### Determination of the biaxial strain in the (0001) plane at which ZnS (P6_3mc) attains a specified birefringence

A value of the biaxial strain in the (0001) plane is sought for which ZnS (P6_3mc) has a birefringence of 0.049, within 0.006. The birefringence is calculated with PBEsol using VASP 6.6.1. Calculations are available only at the settings -4.5, -3, -1.5 and 0 %.

The first run, at −1.5 %, gives 0.035. This is too low. Since one run does not show which direction to take, a second run is made at 0 %, giving 0.006. Since the last step increased the distance to the target, the search is turned to −3 %, where 0.066 is obtained. A setting that meets the tolerance is not found. The target, 0.049, is bracketed by the results for the neighbouring settings −3 % and −1.5 %. The closer of these is −1.5 %, which gives 0.035. An estimate of about −2.2 % for the setting that would reach the target is obtained by linear interpolation.